Among 13 crystals that contain oxygen, a crystal with a transverse speed of sound of 3.462 km/s, within 0.060 km/s, is sought. Each candidate is calculated in turn with PBEsol using the unnamed code.

For each candidate, the volume per atom from previous calculations is given in the table below.

```
candidate         volume per atom (Å³)
TaSbO5 (Pm)                       13.7
Ga3AsP2O12 (C2)                   13.2
Si2Sb2O7 (Fd-3m)                  10.5
Sc2TaNbO8 (P2)                    11.5
Y2O3 (P-3m1)                      13.3
Ca3HgO4 (P4/mmm)                  13.7
Hf2SnO6 (C2)                      23.2
GeSnO4 (P-42_1m)                  10.8
NbO2 (C2/m)                       13.3
La2AlGaO6 (C2/m)                  11.2
ZrSiO4 (F-43m)                    23.3
InWO4 (Cmmm)                      12.0
SrAl2Ge2O8 (P-3)                  14.6
```

Earlier results for crystals that contain oxygen show that a larger volume per atom mostly comes with a lower transverse speed of sound. This trend guides the choice of candidates.

1. The calculation for Ca3HgO4, chosen first, gives a transverse speed of sound of 3.234 km/s.
2. This is below the target, so the next candidate has a smaller volume per atom: InWO4, with a volume per atom of 12.0 Å³. It gives 3.099 km/s.
3. The result for InWO4 moved away from the target, contrary to the working rule, so the volume per atom does not determine the outcome alone. The search continues. With the result too low, the search turns to a smaller volume per atom. GeSnO4, with 10.8 Å³, gives 4.001 km/s.
4. Linear estimation from the last two results places the target near a volume per atom of 11.5 Å³. The closest remaining candidate is Sc2TaNbO8, at 11.5 Å³, which gives 3.443 km/s.

The result agrees with the target of 3.462 km/s within the tolerance. The search ends with this crystal.